# Setting the density of Y2InPdSn4 (P4/mmm) through the strain along [110] under uniaxial stress

At which strain along [110] under uniaxial stress does the density of Y2InPdSn4 (P4/mmm) come to 7.977 g/cm³, within 0.009 g/cm³? I answered this with calculations using PBEsol in VASP. Only -3, -1.5, 0, +1.5 and +3 % can be used as settings.

A first run at 0 % results in 7.923 g/cm³. The value so far is too low. Since stretching a crystal usually lowers its density, I moved to −3 %, which gave 8.004 g/cm³. A linear estimate from the last two points gives about −2.0 %, so I chose the nearest available setting, −1.5 %. This yields 7.961 g/cm³. Since the target of 7.977 g/cm³ lies between the results of the adjacent settings −3 % and −1.5 %, and neither is within the tolerance, the search stops here without a match. I take −1.5 % as the closest setting (7.961 g/cm³). A linear estimate puts the target at about −2.1 %.

All runs discussed above are listed in the table that follows, from first to last.

```json
[
  {"strain (%)": 0, "density (g/cm³)": 7.923},
  {"strain (%)": -3, "density (g/cm³)": 8.004},
  {"strain (%)": -1.5, "density (g/cm³)": 7.961}
]
```